For Sc3CoB2C2 (Imm2), which biaxial strain in the (010) plane brings the in-plane stress to 2.441 GPa, within 0.300 GPa? We calculate it with PET-OMat-S, using UPET 0.3.1. Any run has to use one of -1, -0.5, +0.5 and +1 %. Settings in between are not available.

We start at -1 % and get -2.789 GPa. We are too low at the moment. We know that more stretching needs more tensile stress. That points to +0.5 %, which gives 1.404 GPa. From the last two runs, a straight line gives about +0.87 %. Closest available is +1 %, which gives 2.517 GPa. That lands within the tolerance around the target 2.441 GPa, and we stop.